# Finding a suitable shear modulus among crystals of the Cu3Au type that contain iron

We ask which of 11 crystals of the Cu3Au type that contain iron has a shear modulus of 52 GPa, within 5 GPa. The shear modulus is calculated with PET-OMat-S in UPET 0.3.1, one candidate at a time. Each candidate's formation energy is known from earlier calculations. These values are shown below.

\begin{tabular}{lr}
\hline
candidate & formation energy (eV/atom) \\
\hline
Fe3Ni & 0.053 \\
FeCu3 & 0.198 \\
Fe3Ru & 0.135 \\
Fe3Ge & -0.100 \\
FeRu3 & 0.157 \\
FeIr3 & -0.043 \\
Fe3Sb & 0.133 \\
InFe3 & 0.168 \\
Fe3Ag & 0.321 \\
FeAu3 & 0.160 \\
FeCo3 & 0.009 \\
\hline
\end{tabular}

Earlier results for crystals of the Cu3Au type that contain iron show that those with a higher formation energy mostly have a lower shear modulus. This trend guides the choice among the candidates.

The search starts with FeCu3, whose shear modulus is found to be 40 GPa. This is too low, so a crystal with a lower formation energy is chosen next: InFe3, with a formation energy of 0.168 eV/atom. It gives 54 GPa. The search thus ends with this crystal, which matches the target of 52 GPa within the tolerance. In total it took two runs.